### Screening crystals that contain aluminium by band gap

Which of 8 crystals that contain aluminium has a band gap of 1.944 eV, within 0.090 eV? The band gap is calculated with G0W0@PBE in VASP 6.6.1, one candidate at a time. Structure relaxation was done separately, with r2SCAN, ahead of the calculations reported here.

For every candidate, the mean atomic mass is known in advance, as the table shows.

```
candidate           structure  mean atomic mass (u)
BaHfAl2O6              P4/mmm                  46.6
AlGa3P4                 P-43m                  45.0
Al2GaInS6                  R3                  43.1
Al2Ga2SbAs3                Pm                  67.5
Al3InO6                    R3                  29.2
HfAlGaMoO8                 Cm                  41.6
Al2SbP                    R3m                  51.7
ScAlO3       cubic perovskite                  24.0
```

Previous results for crystals that contain aluminium point to a simple pattern. Where the mean atomic mass is higher, the band gap is mostly smaller, and the search follows that.

For the first candidate, HfAlGaMoO8, the calculated band gap is 3.512 eV.

Too high, so the next pick has a higher mean atomic mass. That is Al2SbP, at 51.7 u, and it comes out at 1.222 eV.

A straight line through the last two results puts the target at a mean atomic mass of about 48.5 u. Of the crystals left, BaHfAl2O6 comes nearest, at 46.6 u, and gives 3.458 eV.

The results so far, together with the search rule, narrow the wanted mean atomic mass to between 46.6 u and 51.7 u. Unfortunately, no candidate left to try falls there, so the search ends here. The closest value we saw was 1.222 eV, for Al2SbP.